### Determination of the share of Sn replaced by Si required for a given lattice parameter b of GeSn (Pmma)

This section determines, by calculation with AM05 in VASP 6.6.1, the share of Sn replaced by Si that gives GeSn (Pmma) a lattice parameter b of 4.086 Å to within 0.020 Å. At settings other than 0, 25, 50, 75 and 100 %, no runs could be done.

The first run, at 50 %, gives 4.122 Å.

This value is too high. Since a single run does not indicate in which direction to proceed, a second run is made at 100 %. It gives 3.937 Å.

The target lies between the results at 50 % and 100 %. The next run is therefore at 75 %, between the two, and gives 4.034 Å.

Between the adjacent settings 50 % and 75 % the result passes the target of 4.086 Å without either value lying within the tolerance. The nearest result is that of 50 %, 4.122 Å. Interpolating linearly, the target would be reached at about 60 %.